**Search over the strain along [001] under uniaxial stress for a target volume per atom in TiTaRu2 (P4/mmm)**

The target is a volume per atom of 15.338 Å³ ± 0.005 Å³ for TiTaRu2 (P4/mmm). The strain along [001] under uniaxial stress is varied and each setting is evaluated with PET-OMat-S in UPET. Calculations are available only at the following settings: -1, 0, +1 and +2 %.

Starting at +1 %, the calculation returns 15.299 Å³. It is known that stretching a crystal usually gives it more volume. As the value so far is too low, the search moves to +2 %, which gives 15.341 Å³. This agrees with the target within the tolerance. The search ends after two runs. By interpolation, the setting for a value of exactly 15.338 Å³ is approximately +1.93 %.